Using the unnamed code with PBE, we search for the uniaxial strain along z at which the minimum direct gap of BaZrO3 (cubic perovskite) equals 3.30 eV within 0.01 eV. Calculations can only be run at the following settings: -3, -2.4, -1.2, -0.6 and 0 %.

The first run, at -2.4 %, gives 3.33 eV. The result is above the target. To find which way to go, we make a second run at -0.6 %, which gives 3.39 eV.

A linear estimate from the last two runs puts the target at about -3.30 %. The nearest setting we can use is -3 %, giving 3.30 eV. That is within the tolerance, so the search finishes after three runs.